Among 10 crystals of space group P3m1, a crystal with a transverse speed of sound of 2.37 km/s, within 0.04 km/s, was sought. Candidates were calculated one after another using Stillinger-Weber in LAMMPS.

The table below gives the known mean atomic mass of each candidate.

<table>
<tr><th>candidate</th><th>mean atomic mass (u)</th></tr>
<tr><td>Zn5CdTe5S</td><td>92.45</td></tr>
<tr><td>Cd7HgTe2S6</td><td>89.69</td></tr>
<tr><td>CdZnS2</td><td>60.48</td></tr>
<tr><td>Zn4Hg2Te3Se3</td><td>106.87</td></tr>
<tr><td>Zn8Se3S5</td><td>57.52</td></tr>
<tr><td>Zn2Cd3HgS6</td><td>71.75</td></tr>
<tr><td>Cd3HgTeSe3</td><td>112.79</td></tr>
<tr><td>Hg4Te3Se</td><td>158.02</td></tr>
<tr><td>ZnCd2HgSe4</td><td>100.83</td></tr>
<tr><td>CdHgTeSe</td><td>129.89</td></tr>
</table>

Candidates were picked using a trend seen in earlier results for crystals of space group P3m1, where those with a higher mean atomic mass mostly showed a lower transverse speed of sound.

The search began with CdZnS2, whose transverse speed of sound came out as 2.91 km/s. To bring the value down toward the target, Zn5CdTe5S was taken next for its higher mean atomic mass of 92.45 u. The result was 2.01 km/s. A straight line through the last two results gave about 79.66 u for the mean atomic mass at the target. The candidate left closest to this was Zn2Cd3HgS6, at 71.75 u, and it gave 2.66 km/s. A straight line through the last two results put the target at a mean atomic mass of about 80.99 u. Of the remaining candidates, Cd7HgTe2S6 came nearest, with 89.69 u, and it gave 2.37 km/s. This crystal was within the tolerance of the target, and the search ended after four runs.